The aim here is to find the thickness of a film with (11-20) faces at which Zn4TeSe2S (P3m1) attains a mean nearest-neighbour distance of 2.358 Å, to within 0.002 Å. The answer comes from calculations with PET-MAD-S 1.6, run in UPET. Calculations are available only at the following settings: 4.1, 6.1, 8.2 and 10.2 Å.

At 8.2 Å, the starting point, the calculation returns 2.382 Å. The result is too high. To learn which way the value moves, a second calculation is made at 6.1 Å, which returns 2.380 Å. Since the value is approaching the target but has not reached it, the following run is at 4.1 Å. It returns 2.357 Å. The result falls within the tolerance, which concludes the search.